Looking for a target change in volume per atom among gallium-doped crystals

Goal: among 12 gallium-doped crystals, find one whose change in volume per atom is 0.9 %, allowing 0.1 % either way. We run PBE in Quantum ESPRESSO for one candidate at a time.

From previous calculations, we already know the distance to the site's neighbours of every candidate. They are listed below.

```json
[
  {"candidate": "SiO2", "crystal structure": "I-42d", "defect": "Ga-doped, +1% biaxial strain in the (001) plane, cell of 24 atoms", "mean distance to neighbours (Å)": 1.8258},
  {"candidate": "Zn3HgSeS3", "crystal structure": "P3m1", "defect": "Ga-doped, cell of 32 atoms", "mean distance to neighbours (Å)": 2.4876},
  {"candidate": "GeSn7", "crystal structure": "P-43m", "defect": "Ga-doped, cell of 32 atoms", "mean distance to neighbours (Å)": 2.7091},
  {"candidate": "Pb3TeSe2", "crystal structure": "C2/m", "defect": "Ga-doped, cell of 30 atoms", "mean distance to neighbours (Å)": 3.1049},
  {"candidate": "ZnCdTe2", "crystal structure": "P-4m2", "defect": "Ga-doped, cell of 32 atoms", "mean distance to neighbours (Å)": 2.8031},
  {"candidate": "MgCdC2O6", "crystal structure": "R-3", "defect": "Ga-doped, cell of 40 atoms", "mean distance to neighbours (Å)": 2.0343},
  {"candidate": "Si3Ge", "crystal structure": "R-3m", "defect": "Ga-doped, cell of 32 atoms", "mean distance to neighbours (Å)": 2.4057},
  {"candidate": "SiGeO4", "crystal structure": "I-4", "defect": "Ga-doped, cell of 30 atoms", "mean distance to neighbours (Å)": 1.8390},
  {"candidate": "MgZnO2", "crystal structure": "C2/m", "defect": "Ga-doped, cell of 36 atoms", "mean distance to neighbours (Å)": 2.0820},
  {"candidate": "ZnHgTeS", "crystal structure": "Pmm2", "defect": "Ga-doped, cell of 32 atoms", "mean distance to neighbours (Å)": 2.5283},
  {"candidate": "ZnO", "crystal structure": "zinc blende", "defect": "Ga-doped, cell of 32 atoms", "mean distance to neighbours (Å)": 1.9039},
  {"candidate": "Si2GeN4", "crystal structure": "P1", "defect": "Ga-doped, cell of 28 atoms", "mean distance to neighbours (Å)": 1.8989}
]
```

Among gallium-doped crystals, a larger distance to the site's neighbours has mostly gone together with a smaller change in volume per atom in earlier results, which helps guide the choice here.

Starting with Ga-doped ZnCdTe2, we get 0.1 %. That is too low, so we pick a crystal with a smaller distance to the site's neighbours next: Ga-doped ZnHgTeS, whose distance to the site's neighbours is 2.5283 Å. It gives 1.0 %. This crystal meets the target of 0.9 % within the tolerance, and the search ends.